## Finding the pressure that gives ScH4NF4 (I4/mcm) the wanted mean nearest-neighbour distance

At which pressure does the mean nearest-neighbour distance of ScH4NF4 (I4/mcm) reach 1.505 Å, within 0.001 Å? We answer this with calculations using r2SCAN+D3(BJ) in VASP 6.6.1. For this question, the runs are limited to 0, 2, 4 and 6 GPa. Other settings cannot be computed here.

The calculation at 0 GPa comes first and gives 1.511 Å. The value so far is too high. Since pressure usually brings the atoms closer together, the next run uses 2 GPa, and it gives 1.505 Å. We have hit the target of 1.505 Å closely enough, so no more runs are needed. In total the search took two runs.